## Screening films with (010) faces by ionisation energy

We searched 10 films with (010) faces for an ionisation energy of 5.397 eV within 0.200 eV, running PBE in CP2K 2026.2 on one candidate at a time. Structural relaxation had been done separately, with PBEsol.

The band gap of each candidate was known from earlier calculations:

<table>
<tr><th>candidate</th><th>crystal structure</th><th>film</th><th>band gap (eV)</th></tr>
<tr><td>GeSnN2(010)</td><td>Ima2</td><td>3.8 Å</td><td>0.882</td></tr>
<tr><td>LaY3O6(010)</td><td>Cm</td><td>7.3 Å</td><td>2.679</td></tr>
<tr><td>Al5As3P2(010)</td><td>Cm</td><td>7.9 Å</td><td>1.240</td></tr>
<tr><td>Al4AsP3(010)</td><td>Cm</td><td>9.8 Å</td><td>0.928</td></tr>
<tr><td>BaCSNCl(010)</td><td>P2_1/m</td><td>4.6 Å</td><td>4.153</td></tr>
<tr><td>SiGeO4(010)</td><td>P2_1/c</td><td>4.3 Å</td><td>3.176</td></tr>
<tr><td>NaLiAl2O4(010)</td><td>C2/m</td><td>5.7 Å</td><td>3.579</td></tr>
<tr><td>RbYCdAs2(010)</td><td>Cmc2_1</td><td>7.5 Å</td><td>0.459</td></tr>
<tr><td>Si5Ge(010)</td><td>Imm2</td><td>11.6 Å, H-capped</td><td>1.130</td></tr>
<tr><td>TiO2(010)</td><td>Pbca</td><td>4.6 Å</td><td>3.400</td></tr>
</table>

We relied on a trend seen earlier for films with (010) faces, where those with a larger band gap mostly also had a higher ionisation energy.

The first candidate was BaCSNCl(010), with an ionisation energy of 6.463 eV.

This was too high, so the next candidate had a smaller band gap: TiO2(010), at 3.400 eV. It gave 8.199 eV.

For TiO2(010), the value went the wrong way, which showed that the band gap was not the only factor. We carried on. To bring the value down, we picked Si5Ge(010), with a smaller band gap of 1.130 eV, and obtained 4.599 eV.

Following a straight line through the last two points to a band gap of about 1.633 eV, we chose Al5As3P2(010) (1.240 eV). The result was 5.462 eV.

With this result the crystal was identified, and the search was complete.